The strain along [010] under uniaxial stress is varied until the uniaxial stress of Zn2As3I (C2/c) comes to 0.56 GPa, within 0.10 GPa. The runs use PBE+D3 in CP2K 2026.2. The available settings are -1.5, -0.75, +0.75 and +1.5 %, and no others can be run.

The search starts at −0.75 %. The result is −0.50 GPa. So far the result is too low. It is known that more stretching needs more tensile stress. This points to +1.5 % as the next setting, which gives 0.99 GPa.

A linear estimate from the last two runs points to about +0.85 %. The closest setting on offer is +0.75 %. It gives 0.51 GPa. That meets the target within the tolerance, so the search finishes with three runs.